The goal: among 10 crystals of space group Pmm2, find a density of states near the Fermi level of 0.33 states/eV per atom. Within 0.01 states/eV per atom is fine. The density of states near the Fermi level comes from PBE+D3(BJ), run in GPAW 26.7.0, candidate by candidate. Before these runs, the structures had already been relaxed, using PBEsol.

First, the mean atomic mass. We already have it for all of them:

\begin{tabular}{lr}
\hline
candidate & mean atomic mass (u) \\
\hline
AlGaSbN & 58 \\
Zn5Cd3 & 83 \\
Cd3Cu5 & 82 \\
InAg3 & 110 \\
InBSbP & 70 \\
Mg5Cd3 & 57 \\
Ag3Sb & 111 \\
GeSn2Pb & 129 \\
Ga5Cd3 & 86 \\
In2Cu3Ag3 & 93 \\
\hline
\end{tabular}

For crystals of space group Pmm2, a higher mean atomic mass mostly goes with a lower density of states near the Fermi level. That is what earlier results show. So it guides our choice.

1. We start with Zn5Cd3. Its density of states near the Fermi level comes out at 0.26 states/eV per atom.
2. The value is too low, so we move to a lower mean atomic mass. We take Mg5Cd3 (57 u) and get 0.32 states/eV per atom.

This crystal fits. The search ends here.